Which of 9 films with (101) faces that contain oxygen has a minimum direct gap of 3.39 eV, within 0.10 eV, is determined with PBEsol in Quantum ESPRESSO, the minimum direct gap being calculated for one candidate at a time. For each candidate, the mean nearest-neighbour distance from earlier calculations is shown in the table.

```
candidate       crystal structure    film  mean nearest-neighbour distance (Å)
Zr4HfO10(101)                I4/m   8.5 Å                               2.0275
Ba3In2O6(101)              I4/mmm  12.4 Å                               2.2385
ZrO2(101)                P4_2/nmc   5.9 Å                               2.0865
Bi2SO2(101)                I4/mmm   7.3 Å                               2.2943
Bi2TeO2(101)               I4/mmm  11.3 Å                               2.4120
Sc2BiBrO4(101)             P4/mmm  10.8 Å                               2.1175
CaWO4(101)                 I4_1/a   9.5 Å                               1.8817
SnO2(101)                  rutile  10.7 Å                               2.0318
HfO2(101)                P4_2/nmc   8.8 Å                               2.0793
```

Among films with (101) faces that contain oxygen, a smaller minimum direct gap is mostly seen where the mean nearest-neighbour distance is larger, according to earlier results. This guides the selection. As the first candidate, Zr4HfO10(101) is calculated, and its minimum direct gap comes out as 3.97 eV. Since the target has been exceeded, ZrO2(101) is chosen for its larger mean nearest-neighbour distance of 2.0865 Å, and it gives 3.96 eV. The value lies above the target. The next candidate, Sc2BiBrO4(101), has a larger mean nearest-neighbour distance (2.1175 Å) and yields 2.69 eV. No crystal was found. To reach 3.39 eV, a mean nearest-neighbour distance between 2.0865 Å and 2.1175 Å would be required according to the results and the search rule, and no untried candidate has one. The value for ZrO2(101), 3.96 eV, came closest.